The task is to find the biaxial strain in the (10-10) plane at which Al3AsP2 (P3m1) has a density of 2.743 g/cm³, within 0.004 g/cm³, using PET-MAD-S 1.6 calculations in UPET 0.3.1. The calculations can only be run at a fixed set of settings: 0, +0.75, +1.5 and +2.25 %.

The first run, at 0 %, gives 2.830 g/cm³. It is well established that stretching a crystal usually lowers its density. Given that the current value is too high, +1.5 % is the natural next choice, and it yields 2.771 g/cm³. Going by a straight line through the last two runs, the target should be near +2.21 %. The nearest setting, +2.25 %, produces 2.743 g/cm³. With that, the target of 2.743 g/cm³ is met within the tolerance after three runs.

Laid out in order, the runs described above look like this.

```
strain (%)  density (g/cm³)
0                     2.830
1.5                   2.771
2.25                  2.743
```